At which biaxial strain in the (001) plane does the volume per atom of TaNb2N3 (Cm) reach 10.80 Å³, within 0.03 Å³? Calculations with r2SCAN in VASP are used to answer this question. Calculations are available only at the following settings: -2.4, -1.6, -0.8 and 0 %.

An initial run is made at −1.6 %, and it gives 10.60 Å³. It is well established that stretching a crystal usually gives it more volume. As the current result was too low, the setting 0 % was the sensible next choice, and it returned 10.85 Å³.

Since the target falls between the values found at −1.6 % and 0 %, a setting in between, −0.8 %, is tried next. The result is 10.72 Å³. No setting met the target. The results at −0.8 % and 0 %, which are neighbouring settings, bracket 10.80 Å³, yet neither lies within the tolerance. The closer of the two is 0 %, at 10.85 Å³, and a straight-line interpolation between them reaches the target near −0.31 %.